Among 12 crystals that contain titanium, one is sought whose formation energy equals -0.4430 eV/atom within 0.0300 eV/atom. Each candidate is calculated in turn with LDA in SIESTA 5.4.2. Values of the mean nearest-neighbour distance for the candidates are known from earlier calculations and are collected below.

| candidate | mean nearest-neighbour distance (Å) |
|---|---|
| ZrTi2CoSi4 (Pmm2) | 2.43 |
| TiAl9Ni2Pt3 (R3) | 2.47 |
| Ti2AlSb (Pmmm) | 2.81 |
| Ti3Al2W3C4 (P-3m1) | 2.20 |
| TiAl5 (P-3m1) | 2.78 |
| TiAg4Se2S2 (P-42_1m) | 2.42 |
| TiTaSiC (R3m) | 2.26 |
| TiTaSn2O6 (Pmm2) | 2.04 |
| Ti2Pt2SiGe (P-4m2) | 2.52 |
| TiReSeS3 (P3m1) | 2.41 |
| TiNbAl6 (Cmmm) | 2.67 |
| TiC (rock salt) | 2.13 |

The choice is guided by earlier results for crystals that contain titanium, in which a larger mean nearest-neighbour distance was mostly accompanied by a higher formation energy. Starting with TiAl9Ni2Pt3, the search obtains a formation energy of -0.6231 eV/atom. Because the last result is too low, the search moves to a crystal with a larger mean nearest-neighbour distance, namely Ti2Pt2SiGe (2.52 Å). The result is -0.9313 eV/atom. The value for Ti2Pt2SiGe runs against the expected trend and lies further from the target. Other factors besides the mean nearest-neighbour distance play a part, and the search continues. Since the result is below the target, a crystal with a larger mean nearest-neighbour distance is chosen next. This is TiAl5, whose mean nearest-neighbour distance is 2.78 Å, and its result is -0.0826 eV/atom. Drawing a straight line through the two most recent results points to a mean nearest-neighbour distance near 2.67 Å. Among the crystals left, TiNbAl6, at 2.67 Å, is nearest, and its result is -0.4306 eV/atom. That result is within the tolerance, so this is the crystal that was sought.